Volume per atom of Zr2CN (P4/mmm) as a function of biaxial strain in the (001) plane

Aim: find the biaxial strain in the (001) plane at which Zr2CN (P4/mmm) has a volume per atom of 13.1 Å³, within 0.1 Å³. Method: PBE, run in VASP. The choice is restricted to -2.4, -1.2, 0, +1.2 and +2.4 %.

The search begins at 0 %, which gives 12.6 Å³. +2.4 % is tried next because the value so far is too low and stretching a crystal usually gives it more volume. The result is 13.1 Å³. That is within the tolerance, so the search ends here.